# Choosing the biaxial strain in the (0001) plane for a set mean nearest-neighbour distance in BeTe (wurtzite)

The question is which biaxial strain in the (0001) plane brings the mean nearest-neighbour distance of BeTe (wurtzite) to 2.4394 Å within 0.0020 Å. It is answered by runs with PET-MAD-S 1.6 in UPET. Runs are possible only at -1.5, -0.75, 0, +0.75 and +1.5 %.

The search begins at 0 %, which gives 2.4517 Å.

So far the value is too high. It is known that stretching a crystal usually moves its atoms apart. This points to -0.75 % as the next setting. The result is 2.4388 Å.

The result is close enough to the target. No further runs are needed.

For exactly 2.4394 Å, interpolation between the runs gives about -0.715 %.